The aim is to find the strain along [110] under uniaxial stress at which the volume per atom of Ti2TaNbRu4 (P4/mmm) reaches 14.876 Å³, to within 0.007 Å³. This is answered with PET-OMAD-S calculations in UPET. Runs may be carried out at -2, -1, 0, +1 and +2 %, and at no other settings.

The search begins at 0 %, where the value is 14.849 Å³.

The value so far is too low. Since stretching a crystal usually gives it more volume, the next setting lies on the side this indicates, and +1 % gives 14.879 Å³.

The result is within tolerance, which concludes the search.